For Ge8Te2Se5S (Pm), the share of Ge replaced by Sn is varied until the lattice parameter b reaches 3.992 Å, within 0.010 Å. Each value comes from rev-vdW-DF2 in VASP. Runs are restricted to 0, 12.5, 50, 75 and 100 %, and no other settings can be requested.

Starting at 75 %, the result is 4.154 Å. Too high, but one run alone gives no direction. A second run at 50 % gives 4.055 Å. The change was in the right direction but too small. A run at 12.5 % yields 3.998 Å. This matches the target of 3.992 Å within tolerance. The search stops after three runs.